For TaWMoS6 (P3m1), we search for the biaxial strain in the (0001) plane at which the density equals 6.67 g/cm³ within 0.02 g/cm³. All runs use r2SCAN+D3(BJ) in the unnamed plane-wave code. The set of possible settings consists of -1.5, -0.75, 0, +0.75 and +1.5 % and nothing in between.

A first run at 0 % returns 6.59 g/cm³. We know that stretching a crystal usually lowers its density. With the current value too low, this points to -0.75 %, which yields 6.67 g/cm³. The result meets the target 6.67 g/cm³ within the tolerance, and we stop here after two runs.